**Adjusting the biaxial strain in the (0001) plane to reach a required volume per atom of Si3Ge2C5 (P3m1)**

A volume per atom of 11.50 Å³, within 0.06 Å³, is targeted for Si3Ge2C5 (P3m1) by varying the biaxial strain in the (0001) plane. All runs were made in GPAW with PBE. It should be kept in mind that calculations are possible at -3, -1.5, 0, +1.5 and +3 % and at no other settings.

The first run, at -1.5 %, gives 10.94 Å³.

The value so far is too low. Since stretching a crystal usually gives it more volume, the next run uses 0 %, which gives 11.24 Å³.

From a straight line through the two most recent results, the target should be met near +1.3 %. The run was made at +1.5 %, the nearest possible setting, giving 11.54 Å³.

With this, the tolerance is satisfied and the search was stopped.